For NiPt3Si2Ge2 (Pm), a density of 11.75 g/cm³ is targeted, with a tolerance of 0.02 g/cm³. The biaxial strain in the (001) plane is varied, and each setting is calculated with SevenNet-l3i5 in SevenNet. Only the settings -4.5, -3, -1.5 and 0 % are accessible in the calculations.

The initial setting is −3 %. It gives 11.64 g/cm³. The last result was too low. The correction follows from the fact that stretching a crystal usually lowers its density. The next run was made at −4.5 %. This gave 11.74 g/cm³. The result meets the target of 11.75 g/cm³ within the tolerance. No further run is needed, and the search ends after two runs.